Search among 14 crystals of space group R3m for a maximum zone-centre phonon frequency without LO shift of 581 cm⁻¹, tolerance 10 cm⁻¹. Method: PET-MAD-S 1.6 in UPET 0.3.1, one candidate per run. Earlier runs already give the bulk modulus for all candidates. See the table.

| candidate | bulk modulus (GPa) |
|---|---|
| Ge5Pb3 | 37 |
| VWCS | 175 |
| CoPdSeO | 142 |
| In4Sb2PN | 55 |
| Mg3Hg2SeS4 | 54 |
| Al3Ga2As5 | 67 |
| Al2Ga3Sb3As2 | 58 |
| Si5Ge2C3 | 132 |
| Re3MoTe4S4 | 70 |
| AlGa4As4N | 78 |
| Zn4CdSeS4 | 68 |
| ZrTa4W3C8 | 276 |
| AlGa5InSb7 | 47 |
| ZrHf4CN4 | 220 |

Guide for the choice: among crystals of space group R3m, a higher bulk modulus has mostly come with a higher maximum zone-centre phonon frequency without LO shift in earlier results. The first run is on Al3Ga2As5. It gives 387 cm⁻¹. The value falls short. A crystal with a higher bulk modulus should help. CoPdSeO, at 142 GPa, gives 584 cm⁻¹. That matches the target of 581 cm⁻¹. This is the crystal sought.